I want to find the biaxial strain in the (0001) plane at which the mean nearest-neighbour distance of Bi2Te2Se (R-3m) reaches 3.041 Å, within 0.001 Å, using SevenNet-0+D3(BJ) calculations in SevenNet. I can only run the calculations at -4.5, -3, -1.5 and 0 %.

The first run, at 0 %, gives 3.055 Å.

Result is too high. From physics, stretching a crystal usually moves its atoms apart. Next I ran −3 %, and it gave 3.041 Å. That matches 3.041 Å within tolerance. Done.